At which pressure does the lattice parameter c of ReSeS (P6_3mc) reach 12.3062 Å, give or take 0.0200 Å? Calculations with PBE+D3(BJ) in VASP 6.6.1 can answer that. The possible settings are 0, 1, 2, 3 and 4 GPa. Runs at other values are not an option.

A first calculation at 0 GPa yields 12.6253 Å. Physics gives a clear hint here, since pressure usually shortens the lattice parameters. As the value so far is too high, the next step is 1 GPa, which yields 12.4952 Å. A linear estimate from the last two runs points to about 2.5 GPa. The nearest setting we can use is 2 GPa, and it gives 12.3896 Å. On a straight line through the last two points, the target sits at about 2.8 GPa. The closest setting available is 3 GPa, with a result of 12.3067 Å. With this result inside the tolerance, the search is complete after four runs.